The question is which of 9 crystals that contain copper has a product of resistivity and mean free path of 8.224 ×10⁻¹⁶ Ω m², within 0.100 ×10⁻¹⁶ Ω m². I calculated the product of resistivity and mean free path with PBE in VASP, one candidate at a time.

These are the volume per atom values from earlier calculations, one per candidate:

| candidate | structure | volume per atom (Å³) |
|---|---|---|
| TiAlNiCu | P4mm | 13.41 |
| V2AlCu | P3m1 | 13.68 |
| InCo2Cu | P3m1 | 14.31 |
| NiCu2Pt | P3m1 | 12.94 |
| TlCu2S2 | I4/mmm | 19.79 |
| AlCu3Pt | R3m | 13.51 |
| Al4CuRh | I422 | 15.30 |
| CuPt | WC type | 14.05 |
| CuBi | NiAs type | 21.97 |

Among crystals that contain copper, the earlier data show volume per atom and product of resistivity and mean free path mostly rising together: a larger volume per atom usually means a larger product of resistivity and mean free path. The choice of candidates follows that.

The first candidate is Al4CuRh, and its product of resistivity and mean free path comes out at 9.749 ×10⁻¹⁶ Ω m². Too high. Moving to a smaller volume per atom, the next candidate is CuPt (14.05 Å³), which gives 8.205 ×10⁻¹⁶ Ω m². It's within the tolerance, so this is the one. Total: two runs.